### Screening crystals of space group Imm2 by minimum direct gap

Here 8 crystals of space group Imm2 are searched for a minimum direct gap of 1.590 eV, within 0.060 eV, with one candidate at a time calculated by vdW-DF-cx in SIESTA. Values of the mean nearest-neighbour distance for all candidates are available from earlier calculations and appear below.

```
candidate,mean nearest-neighbour distance (Å)
AlGa2Sb3,2.68
Si5Sn,2.41
BeHg4Te5,2.67
MgZn2O3,1.98
Mg3Zn4Se4S3,2.46
MgHg4Te5,2.80
Al2Ga2InP5,2.40
ZnCd2SeS2,2.44
```

The choice is guided by earlier results for crystals of space group Imm2: in these, a larger mean nearest-neighbour distance mostly comes with a smaller minimum direct gap.

1. The first candidate is Al2Ga2InP5, and its minimum direct gap comes out as 1.512 eV.
2. With the result below the target, MgZn2O3 is chosen for its smaller mean nearest-neighbour distance of 1.98 Å. It gives 1.571 eV.

The crystal thus meets the target within the tolerance, and the search ended.